One candidate at a time, PBE calculations in the unnamed plane-wave code give the band gap of 10 crystals of space group C2, with the aim of reaching 1.07 eV within 0.10 eV.

Each candidate's mean atomic mass is known beforehand and is shown in the following table.

| candidate | mean atomic mass (u) |
|---|---|
| Ti3Se2O4 | 40.6 |
| Sc2TaNbO8 | 41.0 |
| InB3O6 | 24.3 |
| ZrHf2Ti4SnO16 | 42.3 |
| YSc2AlSi4O14 | 24.6 |
| AlInHgSe2O2 | 76.0 |
| Nb2S5 | 49.4 |
| Si2GeO6 | 25.0 |
| GeC2O6 | 21.4 |
| Ga3In2P5 | 59.4 |

Since earlier results for crystals of space group C2 show that those with a higher mean atomic mass mostly have a smaller band gap, the mean atomic mass of each candidate offered a guide to where its band gap would lie. The first candidate is YSc2AlSi4O14, and its band gap comes out as 4.18 eV. This is above the target, and Ga3In2P5 is chosen next for its higher mean atomic mass of 59.4 u. It yields 1.03 eV. This matches the target of 1.07 eV, so the search stops with this crystal.